The question is at which pressure the minimum direct gap of NaLaTi2O6 (I-42m) reaches 2.11 eV, within 0.01 eV. Calculations with PBEsol in VASP answer it. Runs are available only at 0, 2, 4 and 8 GPa.

The first setting is 0 GPa. It gives 2.08 eV.

The starting setting was the most extreme one available. Its value fell short of the target. Settings on the far side do not exist, so the search moved the other way. With 2 GPa, the value is 2.11 eV.

No further runs are needed. The tolerance is met.